For Fe2Ni3Pt3 (P4mm), the goal is a mean nearest-neighbour distance of 2.5531 Å, with a tolerance of 0.0010 Å. The setting to vary is the strain along [001] under uniaxial stress, and each run is a MACE-MPA-0 calculation in MACE 0.3.16. The available runs cover -2, -1, 0 and +1 % and nothing in between.

The search opens at 0 %, where the result is 2.5677 Å. It is known that stretching a crystal usually moves its atoms apart. With the current value too high, the search moves to -1 % and obtains 2.5604 Å. A linear estimate from the last two results points to about -2.0 %. We run the nearest available setting, -2 %, and get 2.5532 Å. This result falls inside the tolerance, and the search stops here.